**Matching a target mean nearest-neighbour distance within a set of crystals of space group Pmmn**

Target: a mean nearest-neighbour distance of 2.451 Å, within 0.030 Å, among 11 crystals of space group Pmmn. Each candidate is calculated in turn with r2SCAN in VASP. Each candidate's mean atomic mass is known from the start. The values are as follows.

```
candidate  mean atomic mass (u)
TaNi3                     89.26
AlInSe2                   74.94
Ni3Sn                     73.70
Ag3Sb                    111.34
ScInN2                    46.95
OsB2                      70.62
PdSi                      67.25
CaCu2O3                   35.86
BaSrO4                    48.16
ScTaInAs                 103.91
Nb2SiC                    56.48
```

Previous results for crystals of space group Pmmn indicate that a higher mean atomic mass mostly comes with a larger mean nearest-neighbour distance. Candidates were chosen with this in mind.

1. First candidate: Ni3Sn. Result: 2.533 Å.
2. To bring the result down, PdSi is calculated next, with a lower mean atomic mass of 67.25 u. It gives 2.448 Å.

This crystal matches the target, so the search is stopped. Total: two runs.